A density of 4.100 g/cm³, within 0.200 g/cm³, is the target for a search among 11 crystals that contain oxygen. Each candidate is calculated in turn with SevenNet-l3i5 in SevenNet 0.13.0.

Values of mean atomic mass, already known, are tabulated for the candidates below.

```
candidate          mean atomic mass (u)
LuScAl2O6 (Imm2)                  36.99
SrSeO4 (F-43m)                    38.43
AgAuO2 (R-3m)                     84.21
NaNbBi2O6 (P4mm)                  62.98
Ti3VO8 (C2/m)                     26.88
La2YAl3O9 (P-3m1)                 39.44
Ga2CdSnO6 (P-6m2)                 46.66
RuPbO3 (I4/mcm)                   71.25
NbSbO4 (Cmmm)                     46.44
WSi3O8 (Immm)                     33.01
BaSc2NbO6 (R32)                   41.61
```

Among crystals that contain oxygen, a higher mean atomic mass has mostly gone with a higher density in earlier results. The choice of candidate is guided by this.

The search starts with Ga2CdSnO6, which gives 5.867 g/cm³. With the result too high, Ti3VO8 is calculated next, as its mean atomic mass of 26.88 u is lower. The value obtained is 4.205 g/cm³. The search is concluded after two runs. The candidate Ti3VO8 gives 4.205 g/cm³, which meets the target of 4.100 g/cm³.